# A search among crystals that contain barium for a chosen maximum zone-centre phonon frequency without LO shift

Goal: a maximum zone-centre phonon frequency without LO shift of 759 cm⁻¹, to within 20 cm⁻¹. The candidates are 10 crystals that contain barium. SevenNet-0 calculations in SevenNet 0.13.0 are run for one at a time. The mean atomic mass of each candidate is already known:

| candidate | mean atomic mass (u) |
|---|---|
| BaMgFeH6 (F-43m) | 25 |
| BaZrAl2O6 (R32) | 38 |
| BaPbO3 (cubic perovskite) | 79 |
| Ba2SrCaCu4Bi4 (C2/m) | 124 |
| CsBaH3 (cubic perovskite) | 55 |
| Ba3SnO4 (Amm2) | 74 |
| Ba4CdHgSn2 (R-3m) | 137 |
| BaZrN2 (R-3m) | 64 |
| BaNi2GeAs (C2/m) | 80 |
| Ba2SrZr3O9 (Cmmm) | 52 |

The choice is guided by earlier results. In crystals that contain barium, a higher mean atomic mass mostly comes with a lower maximum zone-centre phonon frequency without LO shift.

1. Candidate one is BaPbO3. Its calculated maximum zone-centre phonon frequency without LO shift is 488 cm⁻¹.
2. Below target, so the search turns to a lower mean atomic mass. CsBaH3 has 55 u and gives 699 cm⁻¹.
3. Next comes a linear estimate: a mean atomic mass of about 48 u. That points to Ba2SrZr3O9, whose mean atomic mass is 52 u. It gives 768 cm⁻¹.

Close enough. This is the crystal with a result near 759 cm⁻¹, and no more candidates are needed.